**Mean nearest-neighbour distance of Sc2Ni3Ru3C2 (P-4m2) as a function of biaxial strain in the (001) plane**

For Sc2Ni3Ru3C2 (P-4m2), the question is which biaxial strain in the (001) plane gives a mean nearest-neighbour distance of 2.128 Å within 0.001 Å. Each run is a MACE-MPA-0 calculation in MACE. The answer is limited to the computed settings, which are -2, -1, 0, +1 and +2 %.

First run: −2 %, giving 2.123 Å.

The current result is too low, and stretching a crystal usually moves its atoms apart. The search therefore moves to −1 %. This gives 2.127 Å.

This is within the tolerance of the target, and the search ends after two runs.